Selecting from crystals that contain sulfur on the basis of effective hole mass

This study searches 15 crystals that contain sulfur for an effective hole mass of 0.689 mₑ within 0.020 mₑ. Each candidate is evaluated in turn with PBE as implemented in VASP 6.6.1. The candidates are listed below together with their minimum direct gap, as obtained in earlier calculations.

| candidate | minimum direct gap (eV) |
|---|---|
| MgCd3S4 (Amm2) | 1.46 |
| Sr4Se3S (R-3m) | 2.78 |
| ZnPb4Se4S (I4mm) | 0.81 |
| RbYS2 (R-3m) | 2.98 |
| MgZn5Se3S3 (P3m1) | 1.42 |
| Cd2SeS (P-4m2) | 0.70 |
| KYS2 (R-3m) | 3.04 |
| Mg3Cd3Se2S4 (P3m1) | 1.25 |
| Li8SeS3 (Pm-3m) | 3.09 |
| LiAgSO4 (P6_3) | 2.80 |
| ZnHg2S3 (C2) | 1.59 |
| Zn2Pb2TeS3 (P3m1) | 1.29 |
| HfS2 (Fd-3m) | 0.67 |
| MgPbSeS (Pmm2) | 0.46 |
| CdPbS2 (P3m1) | 1.89 |

The choice of candidates is guided by the observation, from earlier results for crystals that contain sulfur, that a larger minimum direct gap tends to coincide with a larger effective hole mass. For the first candidate, KYS2, the calculated effective hole mass is 0.578 mₑ. The result is below the target, so Li8SeS3, with a larger minimum direct gap of 3.09 eV, is calculated next and gives 0.686 mₑ. This crystal thus satisfies the target, and the search ends after two runs in total.